The aim is a Fermi velocity of 9.18 ×10⁵ m/s (tolerance 0.01 ×10⁵ m/s) for AlCuAg (P3m1), to be reached by varying the strain along [0001] under uniaxial stress. Calculations use PBEsol in VASP 6.6.1. Runs can be carried out only at -2.4, -1.2, 0, +1.2 and +2.4 %, with no intermediate settings.

A first calculation at +2.4 % returns 9.36 ×10⁵ m/s. The first run used a setting at one end of the available range and gave a value above the target, so only settings on one side remain. The next run, at 0 %, gives 9.26 ×10⁵ m/s.

From a straight line through the last two runs, the target lies near −1.9 %. Running at the nearest setting, −2.4 %, yields 9.07 ×10⁵ m/s. Drawing a straight line through the last two results points to about −1.0 %. The run at −1.2 %, closest to this, gives 9.18 ×10⁵ m/s. This value falls inside the tolerance, which concludes the search.